Matching a required mean nearest-neighbour distance among crystals that contain aluminium

Task: find which of 14 crystals that contain aluminium has a mean nearest-neighbour distance of 2.68 Å, within 0.03 Å. Mean nearest-neighbour distance is calculated one candidate at a time with PBE in VASP 6.6.1.

Known mean atomic mass for all candidates is listed below.

```
candidate	mean atomic mass (u)
AlGa3Sb4 (P-43m)	90.40
Sc3AlN4 (P4/mmm)	27.23
VMnZnAl9 (P-6m2)	34.51
Al5In2As5P2 (R3m)	57.22
AlNi2Ge (Heusler)	54.25
Al4NiCuIr2 (Cmmm)	76.83
Sc4AlIn2N7 (R3m)	38.18
ScAlInN3 (C2/m)	38.13
AlGa5In2As6N2 (Cm)	67.67
ScAlGa2N4 (P4mm)	33.43
Al4Pb (R-3m)	63.03
Al3Ga2SbAs4 (R3m)	64.18
AlGaIn2N4 (Ama2)	47.80
AlGa2As3 (C222)	65.20
```

Earlier results for crystals that contain aluminium mostly pair a higher mean atomic mass with a larger mean nearest-neighbour distance. The next candidate is chosen on that basis. Starting with Al5In2As5P2, the calculated mean nearest-neighbour distance is 2.47 Å. To raise the value, AlGa5In2As6N2 (mean atomic mass 67.67 u, so higher) is tried: 2.25 Å. The result for AlGa5In2As6N2 moved away from the target, against the rule of thumb. Mean atomic mass is not the only factor. To raise the value, AlGa3Sb4 (mean atomic mass 90.40 u, so higher) is tried: 2.69 Å. The result lies within the tolerance, so the search stops at this crystal.